## Target volume per atom of SnSiO4 (F-43m): scan in pressure

For SnSiO4 (F-43m), the pressure is varied until the volume per atom is within 0.02 Å³ of 22.21 Å³. All runs use rigid-ion Morse in LAMMPS. The permitted settings are 0, 0.5, 1, 1.5 and 2 GPa. No other values can be requested.

Run 1: 0 GPa, result 22.53 Å³. The current value is too high. Since pressure lowers the volume per atom, the next setting is 0.5 GPa, which gives 22.42 Å³. From the last two points, a straight line predicts the target at about 1.45 GPa. Running at 1.5 GPa, the nearest available value, gives 22.20 Å³. That lies within the tolerance, so no further runs are made.

Table of runs, in the order performed:

| pressure (GPa) | volume per atom (Å³) |
|---|---|
| 0 | 22.53 |
| 0.5 | 22.42 |
| 1.5 | 22.20 |